**Finding the pressure that gives NaTaO3 (Pnma) the wanted band gap**

For NaTaO3 (Pnma), we look for the pressure at which the band gap comes to 2.854 eV, allowing 0.010 eV either way. We use PBEsol in VASP for each calculation. The available settings are 0, 2, 4, 6 and 8 GPa, and runs can only be done at these values.

We start at 0 GPa and get 2.646 eV. Here is what we know so far: the first run used the end of the range, and its value is too low. The remaining settings all lie on one side of it. Trying 4 GPa next, we get 2.788 eV.

With a straight line through the two latest results, we expect the target near 5.9 GPa. The nearest setting we have is 6 GPa, and there we get 2.858 eV. This result is within the tolerance, and we are done after three runs.